At which biaxial strain in the (0001) plane does the strain normal to the plane of Na2LiF3 (P-3m1) reach 0.4 %, within 0.1 %? Calculations with PET-OMAD-S in UPET 0.3.1 answer this. A run can be set up at -2, -1, +1 and +2 %, but not at any other setting.

The first setting is +1 %, and it gives -0.5 %. The current result is too low, and a crystal that is stretched in a plane usually gets thinner across it. The search therefore continues with -1 %, which gives 0.4 %. This is within the tolerance. The search is complete.